Finding the pressure at which Nb2VN3 (Immm) reaches a target mean nearest-neighbour distance

We search for the pressure at which the mean nearest-neighbour distance of Nb2VN3 (Immm) equals 2.110 Å within 0.001 Å, using PBEsol in VASP. Runs can only be done at 0, 1.5, 3 and 4.5 GPa. Nothing in between is available.

The first run, at 0 GPa, gives 2.116 Å. So far the result is too high. It is known that pressure usually brings the atoms closer together. This points to 1.5 GPa as the next setting, and it gives 2.112 Å. The value moved toward the target without reaching it. Going further, to 4.5 GPa, gives 2.106 Å. A straight line through the two latest runs crosses the target at about 2.5 GPa. The run at 3 GPa, nearest to this, gives 2.109 Å. After four runs, the setting 3 GPa gives 2.109 Å and meets the target.